The goal is a density of 7.862 g/cm³, within 0.200 g/cm³. The candidates are 11 crystals of space group R3m. We compute them one by one using LDA in VASP.

One thing is known in advance: the mean atomic mass. This table gives it for each candidate.

| candidate | mean atomic mass (u) |
|---|---|
| Ga2AsP | 61.34 |
| Bi2TeSeS | 131.32 |
| Al2In2Sb3As | 90.48 |
| Cu2AsBr | 70.48 |
| ZnHgSeS | 94.25 |
| GaIn3As4 | 89.23 |
| Ta2Nb2SiC3 | 76.48 |
| Al2PN | 24.74 |
| Al3BAs4 | 48.93 |
| NaAlSeS | 40.25 |
| MgZn4PbS6 | 57.12 |

Here is a rule of thumb for crystals of space group R3m. When the mean atomic mass is higher, the density is mostly higher, too. Earlier results support this, and we use it to choose.

The search begins with Cu2AsBr. Its density is 6.115 g/cm³.

That is too low. So we want a crystal whose mean atomic mass is higher. We take ZnHgSeS, with a mean atomic mass of 94.25 u. It gives 6.750 g/cm³.

Too low. We move to Bi2TeSeS, whose mean atomic mass is higher at 131.32 u. That gives 7.775 g/cm³.

This is close enough to 7.862 g/cm³. So this crystal is the one we wanted.